Using PBEsol in CP2K 2026.2, we calculate the effective electron mass of 10 crystals that contain germanium one by one until one reaches 0.355 mₑ, within 0.020 mₑ.

For each candidate, the band gap is already known from previous calculations:

```
candidate          band gap (eV)
Si2GeC3 (P6_3mc)             1.9
Y2Ge2Te5 (P-3m1)             0.8
Zr3GeO8 (P-4m2)              1.0
YTaSiGeO8 (I-4m2)            3.5
Ge4SnTe2S3 (R3m)             0.3
Si2GeS6 (C222)               1.2
Zr3Si2GeN8 (Pm)              1.6
LiGeBO4 (I-4)                4.6
Ge2N2O (Cmc2_1)              2.5
HfGeO4 (P2_1/c)              2.3
```

Earlier data on crystals that contain germanium show a tendency that helps here. Those with a larger band gap mostly also have a larger effective electron mass, and the next candidate is chosen accordingly. For Ge4SnTe2S3, the first candidate, the calculated effective electron mass is 0.159 mₑ. Because this is too low, we try Zr3GeO8, which has a larger band gap (1.0 eV), and obtain 0.341 mₑ. This is close enough to 0.355 mₑ, so this crystal is the answer to the search.